Which of 15 crystals of three elements has a minimum direct gap of 2.62 eV, within 0.10 eV? The minimum direct gap is calculated for one candidate at a time. The calculations use LAK in VASP. These calculations used fixed structures. They had been relaxed earlier with PBEsol.

The table below shows the known mean atomic mass of each candidate.

```
candidate         structure  mean atomic mass (u)
AlGa2N3                Immm                 34.74
HfSn3O8                Pmmm                 55.22
ZnPbSe2                P3m1                107.63
Ga2CdS4                 I-4                 54.30
Al5Sb3As2             I-4m2                 65.00
ScTaO4                  P-1                 48.32
Y7GaN8                P-6m2                 50.26
Sr2TeO5                C2/c                 47.85
ZnCd3Se4               Cmmm                 89.81
CuAgCl2                R-3m                 60.58
GaIn2As3              I-4m2                 87.35
SrSnS2                 Pmm2                 67.61
AlBN2                  P3m1                 16.45
YHSe                  P-6m2                 56.30
ScAlO3     cubic perovskite                 23.99
```

The choice is guided by earlier results. In crystals of three elements, the mean atomic mass and the minimum direct gap mostly move in opposite directions. A higher mean atomic mass points to a smaller minimum direct gap. Start with GaIn2As3. The calculation gives 0.70 eV. The result is below the target. A crystal with a lower mean atomic mass is needed. HfSn3O8 has a mean atomic mass of 55.22 u, and it gives 2.69 eV. The search ends here. This crystal is the one sought.